Which of 11 films with (10-10) faces has an ionisation energy of 6.569 eV, to within 0.080 eV? The ionisation energy is calculated with HSE06 in VASP 6.6.1, one candidate at a time. The structures used here were relaxed in advance at the r2SCAN level.

Earlier calculations give the band gap of each candidate, as listed below.

| candidate | crystal structure | film | band gap (eV) |
|---|---|---|---|
| CdSe(10-10) | wurtzite | 15.2 Å | 1.9 |
| GaSb(10-10) | wurtzite | 14.9 Å | 1.0 |
| CdS(10-10) | wurtzite | 10.7 Å | 2.5 |
| InN(10-10) | wurtzite | 6.1 Å | 1.3 |
| MgTe(10-10) | NiAs type | 10.9 Å | 2.1 |
| InSb(10-10) | wurtzite | 8.0 Å | 1.3 |
| SiC(10-10) | wurtzite | 13.3 Å, H-capped | 3.6 |
| KSnAs(10-10) | P6_3mc | 3.6 Å | 1.1 |
| Cs2ScCoBr6(10-10) | P-3m1 | 6.6 Å | 2.1 |
| BN(10-10) | wurtzite | 4.4 Å | 5.6 |
| AlAs(10-10) | wurtzite | 6.9 Å | 2.3 |

Earlier results suggest a rule for films with (10-10) faces. Those with a larger band gap mostly show a higher ionisation energy, and the next candidate is picked accordingly.

1. The search starts with CdSe(10-10), whose ionisation energy comes out at 6.247 eV.
2. The result falls short. Choosing a larger band gap leads to AlAs(10-10) (2.3 eV), which gives 5.855 eV.
3. AlAs(10-10) does not follow the guide: its result is further off. Band gap alone does not decide the matter, and the search continues. Since the value is too low, SiC(10-10) is chosen for its larger band gap of 3.6 eV. Its result is 5.541 eV.
4. Against the rule of thumb, SiC(10-10) ends up further from the target. Clearly band gap is not the only factor. The search goes on. Since the value is too low, BN(10-10) is chosen for its larger band gap of 5.6 eV. Its result is 6.524 eV.

That result meets the target of 6.569 eV, and the search stops after four runs.